### Zr2Cu (C2/m): adjusting biaxial strain in the (010) plane to reach a chosen mean nearest-neighbour distance

We look for the biaxial strain in the (010) plane that gives Zr2Cu (C2/m) a mean nearest-neighbour distance of 2.591 Å, to within 0.002 Å, using PET-OMAD-S in UPET. The only settings we can calculate are -3.6, -2.4, -1.2 and 0 %.

At 0 % the calculation returns 2.627 Å. So far the value is too high, and stretching a crystal usually moves its atoms apart. This points to −2.4 % as the next setting. It gives 2.601 Å. The linear estimate from the last two runs points to −3.3 %. We run at −3.6 %, the closest setting we have, and get 2.590 Å. This meets the target of 2.591 Å, so no further runs are needed.